This search concerned the biaxial strain in the (100) plane needed for AlAgTe2 (I-42d) to reach a strain normal to the plane of 3.5 %, within 0.4 %. The strain normal to the plane was calculated with r2SCAN, using VASP 6.6.1. Runs could be performed only at -3, -1.5, +1.5 and +3 %.

The first value obtained, at -1.5 %, was 1.9 %. The value so far was too low. Since a crystal that is stretched in a plane usually gets thinner across it, the next run used -3 %, which gave 3.7 %. That value was close enough to 3.5 %, and no further runs were made. In total the search took two runs. An interpolation between the runs placed exactly 3.5 % at about -2.83 %.